Reaching a chosen electronic permittivity in MgO (rock salt) by adjusting biaxial strain in the (111) plane

Our aim is to tune the biaxial strain in the (111) plane until the electronic permittivity of MgO (rock salt) equals 3.24 within 0.01, with every step computed using PBEsol in VASP. A run is possible at each of -1.5, 0, +1.5 and +3 %, and these are the only settings we can use.

The search opens with a run at 0 %, and the result is 3.16. The value so far lies below the target. Since one run cannot show the direction to go, we try −1.5 % next and obtain 3.14.

Turning back to the other side follows from the last step having gone the wrong way. At +1.5 % the result is 3.20. The linear estimate based on the two most recent runs is about +3.5 %. Since +3 % is the nearest setting available, we calculate there and find 3.24. This meets the target of 3.24 within the tolerance, and so the search is finished.